# A crystal with the target ionisation energy among films that contain sulfur

Which of 9 films that contain sulfur has an ionisation energy of 5.710 eV, within 0.040 eV? To answer this, I calculated the ionisation energy of one candidate after another with PBE+D4 in CP2K. Prior to these calculations, the crystal structures were relaxed with PBE.

Each candidate's band gap was already available from earlier calculations. I list them here.

<table>
<tr><th>candidate</th><th>crystal structure</th><th>film</th><th>band gap (eV)</th></tr>
<tr><td>MgHg2SeS2(11-20)</td><td>P3m1</td><td>4.3 Å</td><td>2.14</td></tr>
<tr><td>BaS2(010)</td><td>C2/c</td><td>7.2 Å</td><td>1.12</td></tr>
<tr><td>CuInS2(110)</td><td>I-42d</td><td>5.9 Å</td><td>0.94</td></tr>
<tr><td>ZnCdHg2S4(010)</td><td>Cm</td><td>8.2 Å</td><td>1.25</td></tr>
<tr><td>Hg2SeS(11-20)</td><td>P3m1</td><td>6.5 Å</td><td>1.19</td></tr>
<tr><td>Cd5Te2S3(100)</td><td>I-4m2</td><td>8.8 Å</td><td>1.15</td></tr>
<tr><td>Al2CS(11-20)</td><td>R-3m</td><td>9.6 Å</td><td>0.17</td></tr>
<tr><td>Zn5Se3S2(100)</td><td>I-4m2</td><td>8.0 Å</td><td>2.04</td></tr>
<tr><td>CsRbGa2S4(100)</td><td>C2</td><td>17.7 Å</td><td>2.47</td></tr>
</table>

In earlier results for films that contain sulfur, the ones whose band gap is larger mostly have an ionisation energy that is higher. This trend, which I apply only within films that contain sulfur, guided the choice. For the first candidate, CuInS2(110), the calculation gives 5.184 eV. To raise the result, I turned to ZnCdHg2S4(010), which has a larger band gap of 1.25 eV. Its result is 5.866 eV. From a linear estimate based on the last two results, the target corresponds to a band gap near 1.18 eV. The closest remaining candidate is Hg2SeS(11-20), with 1.19 eV. Its result is 5.731 eV. This crystal is therefore the one I was looking for.